Using PBEsol in VASP 6.6.1, we search for the biaxial strain in the (110) plane that brings the density of BaFe2AsP (I4mm) to 6.390 g/cm³, accepting any result within 0.030 g/cm³. Only the settings -3, -1.5, 0, +1.5 and +3 % are available for runs.

At 0 %, the starting point, the result is 6.545 g/cm³. Our current value was too high. Physics helps here: stretching a crystal usually lowers its density. That fixes the side of the next setting, +3 %, and the run there gave 6.266 g/cm³. From a linear estimate through the last two points, the target lies near +1.7 %. We ran the closest available setting, +1.5 %, and obtained 6.403 g/cm³. This lies close enough to the target value of 6.390 g/cm³, so no further runs are needed.